To find out which share of Sn replaced by Ge brought the maximum zone-centre vibration frequency of Si2SnC (R3m) to 640.57 cm⁻¹ (within 3.00 cm⁻¹), I did a series of calculations in MACE 0.3.16 with MACE-MPA-0. Runs were possible at 0, 33.3, 66.7 and 100 % and at no other settings.

At 33.3 %, the first result was 614.64 cm⁻¹. This was too low. With only one result I could not tell which way to move, so the second run was at 100 %, giving 662.17 cm⁻¹. The last two runs, joined by a straight line, pointed to about 70 %. The closest setting I could use was 66.7 %, and it gave 638.80 cm⁻¹. That was within the tolerance of the target, so the search stopped there.

The runs described above, in the order they were made, were as follows:

| share replaced (%) | max. vibration at Γ (cm⁻¹) |
|---|---|
| 33.3 | 614.64 |
| 100 | 662.17 |
| 66.7 | 638.80 |